Finding a target electron affinity among films that contain tin

Which of these 8 films that contain tin has an electron affinity of 3.41 eV, to within 0.04 eV? We find out by calculating candidates one after another with PBEsol in PySCF 2.15.1. Structural relaxation was done separately and earlier, with PBE.

Here is the band gap of each candidate, taken from earlier calculations:

```
candidate           crystal structure              film  band gap (eV)
SiSn(10-10)                  wurtzite  11.1 Å, H-capped          0.753
Sn2Pb3Se3S2(11-20)               R-3m             4.3 Å          1.383
BaAg2SnSe4(001)                  I222            12.9 Å          0.489
SnPb2TeS2(11-20)                 P3m1             4.3 Å          1.286
SnS(010)                         Pnma             8.1 Å          0.978
GeSn2Te2Se(11-20)                P3m1             4.3 Å          0.904
TiSnS4(110)                      Imma            10.2 Å          0.788
Si3Sn(11-20)                      R3m   6.1 Å, H-capped          1.413
```

For films that contain tin, earlier results point to a trend: as the band gap goes up, the electron affinity mostly goes down. So a larger band gap suggests a smaller electron affinity, and we pick accordingly.

1. The first candidate is TiSnS4(110), and its electron affinity comes out at 5.41 eV.
2. Above target, so on to Si3Sn(11-20), where the band gap is larger (1.413 eV). It gives 3.29 eV.
3. A straight line through the last two results puts the target at a band gap of about 1.378 eV. Of the crystals left, Sn2Pb3Se3S2(11-20) comes nearest, at 1.383 eV, and it gives 3.43 eV.

This crystal fits the requirement, which wraps up the search after three runs.